This search asks which biaxial strain in the (0001) plane gives NbFeS4 (P-6m2) a density of 4.47 g/cm³, to within 0.01 g/cm³. Each step is a PBE+D3(BJ) calculation in GPAW 26.7.0. We can compute the crystal only at -1.5, -0.75, 0, +0.75 and +1.5 %.

A first calculation at −1.5 % yields 4.57 g/cm³. So far the result is too high, and physics points the way: stretching a crystal usually lowers its density. The search therefore tries 0 % and obtains 4.47 g/cm³. That is within the tolerance, so the search stops here.